## Screening of crystals with the zinc-blende structure for a specified longitudinal speed of sound

The task is to find which of 17 crystals with the zinc-blende structure has a longitudinal speed of sound of 7.7 km/s, to within 0.3 km/s. The longitudinal speed of sound is calculated for one candidate at a time with SevenNet-l3i5 in SevenNet 0.13.0. The following table gives the known mean atomic mass for every candidate.

```
candidate  mean atomic mass (u)
ZnO                          41
AlP                          29
GePb                        140
SiGe                         50
BP                           21
CdSe                         96
InAs                         95
MnSe                         67
InN                          64
BAs                          43
GaAs                         72
SiC                          20
InP                          73
AlN                          20
CdS                          72
ScN                          29
CdTe                        120
```

The selection draws on earlier results for crystals with the zinc-blende structure, in which a higher mean atomic mass has mostly been accompanied by a lower longitudinal speed of sound.

Starting with GePb, the longitudinal speed of sound comes out at 2.3 km/s. The value falls short of the target. We therefore moved to InN, whose mean atomic mass is lower at 64 u, and obtained 5.3 km/s. This is below the target, so a crystal with a lower mean atomic mass was chosen next: ScN, whose mean atomic mass is 29 u. It gives 7.9 km/s. This is the crystal sought, and the search ends after three runs.